The aim is to find the biaxial strain in the (001) plane that brings the strain normal to the plane of Ta2Se8I (I422) to -0.153 %, within 0.020 %. This is done by a sequence of calculations with PBE in VASP 6.6.1. The settings open to calculation are restricted to -1.6, -0.8, +0.8 and +1.6 %.

A value of -0.080 % results from the first run, at +0.8 %. Because the current result is too high and a crystal that is stretched in a plane usually gets thinner across it, the search proceeds to +1.6 %. The value found there is -0.145 %. The deviation from the target of -0.153 % is within the tolerance, so the search stops here, after two runs in all.